### Screening crystals with the cubic Laves structure for a target lattice parameter a

This section describes a search among 10 crystals with the cubic Laves structure for one whose lattice parameter a equals 7.03 Å, within 0.09 Å. Each candidate is calculated individually with WC in GPAW 26.7.0. The known values of mean atomic mass for the candidates are given below.

```json
[
  {"candidate": "ZrCr2", "mean atomic mass (u)": 65.1},
  {"candidate": "ZrIr2", "mean atomic mass (u)": 158.6},
  {"candidate": "Au2Pb", "mean atomic mass (u)": 200.4},
  {"candidate": "YIr2", "mean atomic mass (u)": 157.8},
  {"candidate": "RbBi2", "mean atomic mass (u)": 167.8},
  {"candidate": "ZrMo2", "mean atomic mass (u)": 94.4},
  {"candidate": "CsBi2", "mean atomic mass (u)": 183.6},
  {"candidate": "SrIr2", "mean atomic mass (u)": 157.4},
  {"candidate": "CaIr2", "mean atomic mass (u)": 141.5},
  {"candidate": "NaBi2", "mean atomic mass (u)": 147.0}
]
```

Among crystals with the cubic Laves structure, a higher mean atomic mass has mostly been found together with a larger lattice parameter a in earlier results, and the search is directed accordingly.

For Au2Pb, the first crystal considered, the calculation gives 8.00 Å. This is too high, so a crystal with a lower mean atomic mass is chosen next: YIr2, with a mean atomic mass of 157.8 u. It gives 7.50 Å. Since the result exceeds the target, the next candidate should have a lower mean atomic mass. NaBi2, at 147.0 u, is selected and yields 9.31 Å. The result for NaBi2 moved away from the target, contrary to the rule of thumb, which shows that the mean atomic mass is not the only factor. The search continues. As the result is too high, a candidate with a lower mean atomic mass is taken next. For ZrCr2 (65.1 u), the calculation gives 7.06 Å. The value agrees with the target of 7.03 Å within the tolerance, so this crystal is the one being looked for.